For Lu2Zn17 (R-3m), I searched for the biaxial strain in the (0001) plane that gives a volume per atom of 15.71 Å³, within 0.03 Å³. The runs used r2SCAN in the unnamed plane-wave code. The settings available to me are 0, +0.8, +1.6 and +2.4 %, and nothing in between.

I started at 0 %. That gives 15.15 Å³. Right now the value is too low. Since stretching a crystal usually gives it more volume, I moved to +1.6 %. The value there is 15.51 Å³.

From the last two runs, a linear estimate gives about +2.49 %. The closest available choice is +2.4 %. The result there is 15.70 Å³. This one is within the tolerance. The search is finished.

Here are all the runs, in the order I made them.

| strain (%) | volume per atom (Å³) |
|---|---|
| 0 | 15.15 |
| 1.6 | 15.51 |
| 2.4 | 15.70 |